# A set minimum direct gap sought among crystals that contain oxygen

The question was which of 10 crystals that contain oxygen came to a minimum direct gap of 3.955 eV, within 0.100 eV. Candidates were calculated one after the other with PBEsol in VASP. Values of formation energy from earlier calculations, one per candidate:

```json
[
  {"candidate": "La3YO6", "structure": "Pm", "formation energy (eV/atom)": -3.538},
  {"candidate": "Mg4ZnSnO6", "structure": "P-3m1", "formation energy (eV/atom)": -2.204},
  {"candidate": "Li4SnO4", "structure": "I4/m", "formation energy (eV/atom)": -1.787},
  {"candidate": "CaMgZnO3", "structure": "P3m1", "formation energy (eV/atom)": -2.275},
  {"candidate": "ScCoO3", "structure": "R-3c", "formation energy (eV/atom)": -2.262},
  {"candidate": "Hf3SnO8", "structure": "P-43m", "formation energy (eV/atom)": -3.153},
  {"candidate": "CuBiC2O6", "structure": "R-3", "formation energy (eV/atom)": -1.199},
  {"candidate": "ScPb2PO6", "structure": "P4/mmm", "formation energy (eV/atom)": -1.900},
  {"candidate": "WSiO5", "structure": "I4mm", "formation energy (eV/atom)": -2.257},
  {"candidate": "Ca2ZrPtO6", "structure": "C2/m", "formation energy (eV/atom)": -2.523}
]
```

Guide for the choice: in earlier results for crystals that contain oxygen, those with a higher formation energy mostly had a smaller minimum direct gap. A first calculation on Li4SnO4 gave a minimum direct gap of 1.715 eV. Below target, so the search went to Hf3SnO8, whose formation energy of −3.153 eV/atom is lower. Result: 3.971 eV. Its result lay within the tolerance, so this was the crystal looked for. The search ended after two runs.